This section looks at the lattice parameter b of Cd4SiSnO8 (P2/m). We look for the pressure where it equals 3.042 Å, within 0.002 Å. All runs use PBEsol in VASP 6.6.1. The runs are limited to 0, 1.5, 3, 4.5 and 6 GPa.

At 0 GPa, the first run gives 3.069 Å. The value so far is too high. We know that pressure usually shortens the lattice parameters. So the next run used 3 GPa. It gave 3.050 Å. Fitting a straight line to the last two runs, we expect the target at about 4.3 GPa. We run at 4.5 GPa, as close as we can get. The result is 3.041 Å. So the target of 3.042 Å is met within the tolerance. It took three runs.